To find the pressure that brings the lattice parameter c of MgTi2O5 (Cmcm) to 9.92 Å, within a tolerance of 0.01 Å, a sequence of PBEsol calculations was run with VASP 6.6.1. Calculations are available only at 0, 3, 6 and 9 GPa, so the answer has to be drawn from these settings.

The first run, at 0 GPa, gives 9.99 Å. The result so far was too high, and since pressure usually shortens the lattice parameters, the next run used 6 GPa, which gave 9.85 Å. The last two results, joined by a straight line, point to a setting of about 3.0 GPa. The nearest one, 3 GPa, gives 9.92 Å. This value is within the tolerance of the target, so no further runs were needed, and the search was complete after three runs.